Setting the mean nearest-neighbour distance of La2MgTiO6 (P2_1/c) by adjusting the biaxial strain in the (001) plane

I ask at which biaxial strain in the (001) plane the mean nearest-neighbour distance of La2MgTiO6 (P2_1/c) reaches 2.046 Å, within 0.002 Å, and answer this with PET-MAD-S 1.6 calculations in UPET 0.3.1. I could only run calculations at -3, -1.5, 0, +1.5 and +3 %, so the answer is restricted to these settings.

I begin at 0 %, where I find 2.059 Å. At this point my result was too high. It is known that stretching a crystal usually moves its atoms apart, so the next setting I chose was -3 %, and it yielded 2.034 Å.

A straight line through the last two runs reaches the target at about -1.6 %. The nearest available setting is -1.5 %, which gives 2.045 Å. This matches the target of 2.046 Å within the tolerance, so I stopped the search after three runs.

All calculations described above appear in the following table, in the order they were made.

| strain (%) | mean nearest-neighbour distance (Å) |
|---|---|
| 0 | 2.059 |
| -3 | 2.034 |
| -1.5 | 2.045 |